Among 8 crystals with the rock-salt structure that contain arsenic, we search for one with a Fermi velocity of 15.5 ×10⁵ m/s, within 0.3 ×10⁵ m/s, calculating each candidate in turn with LDA in CP2K. Earlier work has calculated the mean nearest-neighbour distance for all candidates. The table lists them.

| candidate | mean nearest-neighbour distance (Å) |
|---|---|
| AlAs | 2.61 |
| ZrAs | 2.68 |
| MnAs | 2.51 |
| InAs | 2.81 |
| GeAs | 2.65 |
| GaAs | 2.64 |
| TiAs | 2.54 |
| SnAs | 2.83 |

In earlier results for crystals with the rock-salt structure that contain arsenic, candidates whose mean nearest-neighbour distance is larger mostly have a Fermi velocity that is higher. This guides which one the search tries. We begin with TiAs, which gives 4.6 ×10⁵ m/s. Too low. We turn to SnAs, whose mean nearest-neighbour distance is larger at 2.83 Å, and obtain 15.5 ×10⁵ m/s. With that, the search finds its crystal and ends.